Calculations with rSCAN in GPAW serve to find the pressure that brings the lattice parameter a of Ag (bcc) to 3.189 Å, to within 0.004 Å. Calculations are available only at 0, 2.5, 5, 7.5 and 10 GPa, so the answer must be chosen from these settings.

Starting at 0 GPa gives 3.265 Å. The value so far is too high. Since pressure usually shortens the lattice parameters, the next run uses 5 GPa, which gives 3.219 Å. A straight line through the two latest results gives about 8.3 GPa for the target. The nearest available setting, 7.5 GPa, yields 3.199 Å. A further step in the same direction, to 10 GPa, gives 3.181 Å, the last one having fallen short of the target. No available setting meets the target. The results for 7.5 GPa and 10 GPa, which are neighbouring settings, bracket 3.189 Å, but neither lies within the tolerance. The closer is 10 GPa, with 3.181 Å, and a straight line between the two results reaches 3.189 Å at about 8.9 GPa.